**Setting the mean nearest-neighbour distance of InS (single layer) by biaxial strain in its plane**

The target is a mean nearest-neighbour distance of 2.5389 Å for InS (single layer), within 0.0010 Å. To find the biaxial strain in its plane that gives it, runs with PET-OMat-S in UPET were made. At present, runs can be set up at -1.5, -0.75, 0, +0.75 and +1.5 % only.

The search begins at 0 %, which gives 2.5535 Å.

So far the value is too high. Since stretching a crystal usually moves its atoms apart, the next setting lies on the side that corrects this, and -0.75 % gives 2.5462 Å.

A straight line through the last two runs reaches the target at about -1.50 %. The nearest available setting is -1.5 %, which gives 2.5391 Å.

Since the result falls within the tolerance of the target, the search ends.

Listed in the following table are all runs, in the order they were made.

\begin{tabular}{lr}
\hline
strain (\%) & mean nearest-neighbour distance (Å) \\
\hline
0 & 2.5535 \\
-0.75 & 2.5462 \\
-1.5 & 2.5391 \\
\hline
\end{tabular}